### Screening films that contain arsenic for a target ionisation energy

This search covers 14 films that contain arsenic. The target is an ionisation energy of 5.108 eV, within 0.030 eV. PBEsol+D3 calculations in GPAW 26.7.0 are run for one candidate at a time. Structural relaxation was done separately, using PBE.

Earlier calculations give the band gap for every candidate. The following table lists them.

```
candidate,crystal structure,film,band gap (eV)
Al5Ga5Sb4As6(11-20),–,"10 Å, Sb at the surface",0.344
Al5Ga5As6P4(11-20),–,"10 Å, P at the surface",0.791
GaInAs2(11-20),R3m,4.2 Å,1.513
GaIn4As5(100),Imm2,8.6 Å,0.897
Ga2AsN(11-20),R3m,3.6 Å,2.114
AlGaInAs3(11-20),P3m1,4.2 Å,1.679
In3Sb2As(100),Imm2,6.9 Å,0.388
In2AsP(11-20),R3m,10.7 Å,0.752
GaInSbAs(11-20),R3m,4.4 Å,1.339
GaIn2AsP2(010),Imm2,8.3 Å,0.919
AlIn2AsP2(11-20),P3m1,6.2 Å,0.629
AlGa3As2P2(010),Cm,8.0 Å,1.193
In3AsP2(100),I-4m2,8.5 Å,1.061
GaAlAs2(11-20),–,"10 Å, As at the surface",0.783
```

The choice of candidates follows a trend seen in earlier results for films that contain arsenic. In these, a larger band gap usually comes with a higher ionisation energy.

The calculation for Al5Ga5Sb4As6(11-20) comes first. It yields 4.665 eV.

This is too low. A crystal with a larger band gap is next: GaInSbAs(11-20), with 1.339 eV. It gives 4.976 eV.

From a linear estimate through the last two points, the target lies at a band gap of about 1.761 eV. AlGaInAs3(11-20), at 1.679 eV, comes closest and returns 5.399 eV.

A straight line through the last two results puts the target at a band gap of about 1.445 eV. Of the crystals left, GaInAs2(11-20) comes nearest with 1.513 eV, and it gives 5.255 eV.

The search ends here without a match. The results so far and the search rule place the wanted crystal at a band gap between 1.339 eV and 1.513 eV. None of the untried candidates has a band gap in that range. The closest result was that of GaInSbAs(11-20), at 4.976 eV.